I wanted to find which of 11 crystals that contain zinc has a band gap of 1.8 eV, within 0.1 eV, calculating the band gap for one candidate at a time with WC in GPAW 26.7.0. Before these calculations, I relaxed all structures with LDA. For every candidate, the mean atomic mass was known beforehand. It is listed below.

```
candidate            mean atomic mass (u)
ZnCd3S4 (P-43m)                      66.4
ZnCd3Te2Se2 (Cmm2)                  102.0
Mg6ZnCdSe8 (Cmmm)                    59.7
Mg4ZnCdO6 (P2/m)                     30.9
Zn2Hg2Te2SeS (Pmm2)                 112.3
ZnCd3Se4 (P-43m)                     89.8
Zn3CdS4 (P-43m)                      54.6
Zn2AsBr (R3m)                        71.4
CdZnS2 (P-4m2)                       60.5
ZnCd3Te4 (P-43m)                    114.1
ZnCd2Te2Se (Imm2)                   104.1
```

I guide the choice by a trend seen in earlier results for crystals that contain zinc: those with a higher mean atomic mass mostly have a smaller band gap.

My first calculation was for ZnCd2Te2Se. It gave 0.6 eV.

To bring the value up, I picked CdZnS2, with a lower mean atomic mass (60.5 u), and got 1.4 eV.

The two latest results, joined by a straight line, point to a mean atomic mass of roughly 38.7 u. I chose Mg4ZnCdO6, whose mean atomic mass of 30.9 u is closest, and got 2.6 eV.

A straight line through the last two results puts the target at a mean atomic mass of about 50.6 u. Of the remaining candidates, Zn3CdS4 comes nearest (54.6 u), and it gave 1.8 eV.

This is the crystal the search was meant to find, and no further candidates need checking.